## Candidates among crystals of two elements with a prescribed band gap

To find a crystal with a band gap of 8.67 eV (tolerance 0.30 eV) among 8 crystals of two elements, we calculated candidates individually with r2SCAN+rVV10 in the unnamed code. Each candidate's mean atomic mass, known in advance, appears in the table below.

```
candidate	structure	mean atomic mass (u)
KI	rock salt	83.00
CdI2	CdI2 type	122.07
PdAl	CsCl type	66.70
SiF4	I-43m	20.82
WSe2	P-6m2	113.93
ScF3	R-3c	25.49
HfOs	CsCl type	184.36
TiC	rock salt	29.94
```

The choice of the next candidate was based on earlier results for crystals of two elements, in which a higher mean atomic mass mostly accompanies a smaller band gap. With ScF3 as the first candidate, the band gap is 7.42 eV. The result falls short of the target. Moving to a lower mean atomic mass, we calculated SiF4 (20.82 u) and obtained 8.80 eV. The search among crystals stopped here, with the sought crystal identified after two runs.